Here we look for a biaxial strain in the (0001) plane that brings the density of InBPN (P3m1) to 5.21 g/cm³. The tolerance is 0.01 g/cm³. The runs use PBE+D3 in CP2K. Pick from -2.4, -1.6, -0.8 and 0 %. Those are the only settings we can run.

The first run, at 0 %, gives 5.06 g/cm³. With the value too low, we look to what we know: stretching a crystal usually lowers its density. This points to -1.6 %, which gives 5.21 g/cm³. Good, that is within the tolerance. No more runs are needed.